Which of 9 crystals that contain sulfur has a density of states near the Fermi level of 0.454 states/eV per atom, within 0.009 states/eV per atom? The density of states near the Fermi level is calculated with LDA in VASP, one candidate at a time. The crystal structures were relaxed beforehand with PBEsol.

The mean atomic mass of each candidate is already known:

| candidate | mean atomic mass (u) |
|---|---|
| CaTi2S4 (C2/m) | 37.72 |
| RbFeS2 (C2/c) | 51.36 |
| Mn2PdSe2S (P3m1) | 67.72 |
| NbPS (Immm) | 51.98 |
| InAgSeS (R3m) | 83.43 |
| In4Se3S (Pm-3m) | 91.03 |
| InCuSeS (R3m) | 72.35 |
| InAuSeS (R3m) | 105.71 |
| Sr2CdMoS6 (I4/m) | 57.60 |

In earlier results for crystals that contain sulfur, mean atomic mass and density of states near the Fermi level mostly move in opposite directions. A candidate with a higher mean atomic mass is therefore expected to have a lower density of states near the Fermi level.

For Sr2CdMoS6, the first candidate, the density of states near the Fermi level comes out as 0.674 states/eV per atom.

That is too high, so the next candidate has a higher mean atomic mass: InAgSeS, at 83.43 u. It gives 0.283 states/eV per atom.

Linear estimate: a mean atomic mass of about 72.13 u. Nearest remaining candidate: InCuSeS, at 72.35 u. Result: 0.460 states/eV per atom.

This meets the target: InCuSeS, with 0.460 states/eV per atom. Total: three runs.